This entry searches 11 crystals that contain oxygen for a Debye temperature of 435 K within 10 K. Each candidate is calculated in turn with MACE-MPA-0+D3(BJ) in MACE.

The following values of volume per atom come from earlier calculations on the candidates.

```
candidate    structure  volume per atom (Å³)
TiPbBi2O6           R3                15.130
KLaHfSnO6       P4/mmm                13.680
RbKSn2O3          R-3m                23.077
Zr3GeO8           C2/m                12.178
Sr2HfPbO6        Fm-3m                14.616
La2ZnSiO6       P4/mmm                11.290
BaNa2MgPNO8         P3                12.091
ZrSi3Ge2O12         P1                13.450
ZnTeO4           F-43m                27.733
AlGa5In2O12         P1                11.417
Y2GaInO6            R3                13.025
```

In earlier results for crystals that contain oxygen, those whose volume per atom is larger mostly have a lower Debye temperature. The selection follows this rule, restricted to crystals that contain oxygen. A first calculation for KLaHfSnO6 yields 495 K. Above target, so a larger volume per atom is needed. TiPbBi2O6, at 15.130 Å³, gives 179 K. Too low: the search moves to a smaller volume per atom, choosing Sr2HfPbO6 (14.616 Å³). The result is 436 K. With this result the crystal meets the target of 435 K, after three runs in all.